Question: which biaxial strain in the (110) plane gives ZnAl2Se4 (I-42m) a maximum zone-centre phonon frequency without LO shift of 397.46 cm⁻¹, within 0.60 cm⁻¹? It is answered by runs with PBEsol in the unnamed plane-wave code. The setting must be one of -2, -1, 0, +1 and +2 %, as no other runs are possible.

Run one is made at 0 % and gives 403.28 cm⁻¹. That is too high, and one run alone does not show which way to go, so a second run is made at -2 %. It gives 409.29 cm⁻¹.

A straight line through the last two runs reaches the target at about +1.9 %. The nearest available setting is +2 %, which gives 397.17 cm⁻¹. This is within the tolerance, so the search ends here.